# Finding the biaxial strain in the (010) plane that gives ZrTiPb2O6 (Pmm2) the wanted volume per atom

Here's a search for the biaxial strain in the (010) plane at which ZrTiPb2O6 (Pmm2) has a volume per atom of 14.1 Å³ (tolerance 0.1 Å³). All runs are PBE, done in GPAW 26.7.0. We can only run at -1, 0, +1 and +2 %, which means the closest match among those is the best we can report.

I started at 0 % and got 14.3 Å³.
The current value is too high, and stretching a crystal usually gives it more volume. That makes -1 % the sensible next step. It gave 14.1 Å³.
That's within the tolerance, so the search is done.